### Selecting among films that contain calcium by ionisation energy

The aim here is to find which of 9 films that contain calcium has an ionisation energy of 3.88 eV within 0.05 eV, calculating the ionisation energy with PBEsol in SIESTA 5.4.2 for one candidate at a time.

For each candidate, the band gap is already known from previous calculations and is shown below.

\begin{tabular}{lrrr}
\hline
candidate & crystal structure & film & band gap (eV) \\
\hline
Ca2ZrSnS6(010) & P2\_1/c & 3.5 Å & 0.9 \\
CaAl2Si2(11-20) & – & 8 Å, Ca at the surface & 0.4 \\
SrCaAl4Si4(11-20) & – & 8 Å, Sr at the surface & 0.3 \\
Ca2NCl(11-20) & P-3m1 & 5.4 Å & 0.7 \\
CaMg2Bi2(0001) & P-3m1 & 15.2 Å & 0.6 \\
CaZn2Sb2(11-20) & P-3m1 & 8.8 Å & 0.9 \\
CaZn2SbAs(11-20) & P3m1 & 8.5 Å & 0.9 \\
CaZnCdSb2(11-20) & P3m1 & 4.5 Å & 1.5 \\
CaCu2S2(11-20) & P-3m1 & 11.5 Å & 1.5 \\
\hline
\end{tabular}

Earlier results for films that contain calcium show that those with a larger band gap mostly have a higher ionisation energy, and this guided the choice of candidates.

The search begins with CaAl2Si2(11-20), which gives an ionisation energy of 3.76 eV.

To raise the value, the search moves to a larger band gap and takes CaMg2Bi2(0001) (0.6 eV), which gives 3.39 eV.

The value for CaMg2Bi2(0001) runs counter to the rule of thumb and moves away from the target, so the band gap alone does not settle the matter, and the search continues. As the result falls short of the target, CaZn2Sb2(11-20), with a larger band gap of 0.9 eV, is calculated next and gives 3.90 eV.

That matches 3.88 eV within the tolerance, so this crystal is the one being looked for.